**Target density for In4SbAs3 (Cm): search over strain along [100] under uniaxial stress**

For In4SbAs3 (Cm), the strain along [100] under uniaxial stress is varied until the density comes to 5.592 g/cm³ within 0.004 g/cm³. Runs use VASP with PBEsol. The available settings are -1.6, -0.8, 0, +0.8 and +1.6 %. Runs at other settings are not possible.

Run 1 at -1.6 %: 5.659 g/cm³. So far the value is too high. Given that stretching a crystal usually lowers its density, 0 % is run next and produces 5.615 g/cm³. From a straight line through the last two results, the target lies near +0.84 %. At +0.8 %, the closest available setting, the result is 5.593 g/cm³. The result lies within the tolerance of the target, and the search stops after three runs.